# Choosing the pressure for Li16Sb2N8O (R-3) to reach a set mean nearest-neighbour distance

The target is a mean nearest-neighbour distance of 2.019 Å for Li16Sb2N8O (R-3), to within 0.003 Å. Runs with PBE in VASP at different values of the pressure are used to locate it. Only the settings 0, 3, 6 and 9 GPa were available for the runs.

A first calculation at 3 GPa gives a value of 1.996 Å. With the value too low, the choice of the next setting follows from the fact that pressure usually brings the atoms closer together. Accordingly, 0 GPa is tried next, and it yields 2.019 Å. The result is close enough to the target of 2.019 Å, and the search stops after two runs.